**Candidates from crystals of space group Cm with a target band gap**

The aim is to find, among 13 crystals of space group Cm, one with a band gap of 1.85 eV, within 0.20 eV. Candidates are calculated one by one with HSE06 in VASP 6.6.1. Geometries were taken from a prior relaxation with r2SCAN.

The table below lists the mean atomic mass already known for each candidate.

<table>
<tr><th>candidate</th><th>mean atomic mass (u)</th></tr>
<tr><td>LaSc3Bi2O9</td><td>55.7</td></tr>
<tr><td>AlGaIn2Sb2As2</td><td>90.0</td></tr>
<tr><td>ScGa3O6</td><td>35.0</td></tr>
<tr><td>Sn2Pb3Se4S</td><td>120.7</td></tr>
<tr><td>TaNbN2</td><td>75.5</td></tr>
<tr><td>InAlN2</td><td>42.5</td></tr>
<tr><td>ZrHfSN2</td><td>66.0</td></tr>
<tr><td>In6As5P</td><td>91.2</td></tr>
<tr><td>AlGa3B2N6</td><td>28.5</td></tr>
<tr><td>YSc2InN4</td><td>43.7</td></tr>
<tr><td>SiGe2Sn</td><td>73.0</td></tr>
<tr><td>Y2Sc2ZrHfO10</td><td>43.6</td></tr>
<tr><td>GaCd2AgSe3S</td><td>83.9</td></tr>
</table>

Trend from earlier results, limited to crystals of space group Cm: higher mean atomic mass, mostly smaller band gap. Candidates are picked accordingly. The first candidate is GaCd2AgSe3S, with a calculated band gap of 1.60 eV. The value is below the target, so SiGe2Sn comes next. Its mean atomic mass, 73.0 u, is lower, and its result is 0.22 eV. SiGe2Sn does not follow the rule of thumb: its result moved away from the target. Other factors besides mean atomic mass play a part. Since the value is below the target, a candidate with a lower mean atomic mass follows: YSc2InN4, at 43.7 u. Result: 2.03 eV. The target value 1.85 eV is met by this crystal, and the search stops.